Screening films that contain arsenic for a target electron affinity

This search identifies, among 10 films that contain arsenic, a crystal whose electron affinity equals 3.8 eV within 0.1 eV, calculating one candidate at a time (LDA, GPAW).

Previously calculated band gaps of the candidates are given below.

```
candidate,crystal structure,film,band gap (eV)
GaAl3As4(010),Cm,6.0 Å,0.9
GaInBiAs(11-20),P3m1,6.5 Å,0.4
Hg2AsI(11-20),R3m,4.4 Å,2.0
AlIn2As2P(010),Cm,8.2 Å,1.2
Ga3AlAs4(010),Cm,4.0 Å,1.8
Al2In2As3P(010),Cm,10.2 Å,0.8
Al4As3N(10-10),–,"14 Å, N at the surface",1.0
CuAsS(100),Pnma,5.6 Å,0.3
GaAlAs2(010),Cm,11.9 Å,1.3
AlIn3As4(010),Cm,8.4 Å,1.1
```

The choice is guided by earlier results for films that contain arsenic: those with a larger band gap mostly have a smaller electron affinity. The first candidate, GaInBiAs(11-20), gives 4.5 eV. To lower the result, the next candidate has a larger band gap: Hg2AsI(11-20) at 2.0 eV, yielding 3.8 eV. With this result, the crystal matching 3.8 eV is found.